We have 9 crystals of space group Pmn2_1 and want one with a minimum direct gap of 4.17 eV, give or take 0.10 eV. The minimum direct gap is obtained from HSE06 calculations in the unnamed code, for one candidate after another. We already have the mean nearest-neighbour distance for each candidate from previous calculations:

\begin{tabular}{lr}
\hline
candidate & mean nearest-neighbour distance (Å) \\
\hline
IrGeP & 2.349 \\
ZnCu2SiS4 & 2.205 \\
Ag3PSe4 & 2.379 \\
ScTiO3 & 2.051 \\
CdCu2SiS4 & 2.235 \\
ScInO3 & 2.142 \\
ScGaO3 & 1.945 \\
Ag3AsS4 & 2.321 \\
YScO3 & 2.166 \\
\hline
\end{tabular}

Among crystals of space group Pmn2_1, a larger mean nearest-neighbour distance has mostly gone together with a smaller minimum direct gap in earlier results, and we use this to choose.

The search begins with YScO3, which gives 3.83 eV.

The value is below the target, so we turn to a crystal with a smaller mean nearest-neighbour distance. For ScInO3, at 2.142 Å, the result is 4.10 eV.

Since the result lies within the tolerance, this is the crystal sought and no further candidates need checking.